The question is which biaxial strain in the (001) plane gives Pb6SeS5 (C2/m) a mean nearest-neighbour distance of 3.007 Å, to within 0.003 Å. I answered it with r2SCAN calculations in VASP 6.6.1. Runs are only available at -1.5, 0, +1.5 and +3 %.

The first run, at 0 %, gives 2.976 Å. The value is too low, and since stretching a crystal usually moves its atoms apart, the next run uses +3 %. It gives 3.009 Å. That is close enough, so the search stops after two runs. Between the runs, exactly 3.007 Å corresponds to about +2.82 % by interpolation.